## BeS (zinc blende): pressure needed for a given change in volume per atom

Target: a change in volume per atom of -9.74 % (within 0.30 %) for BeS (zinc blende). The pressure is varied and each setting is calculated with PBEsol in GPAW. The entries for this crystal cover 3, 6, 9 and 12 GPa and no other settings.

The search begins at 6 GPa with a result of -5.40 %. Above target, direction unknown: a run at 9 GPa gives -7.65 %. A linear estimate through the last two points gives about 11.8 GPa, so the next run is at 12 GPa. It yields -9.68 %. This value is close enough to -9.74 %, so no further runs are needed. Total: three runs.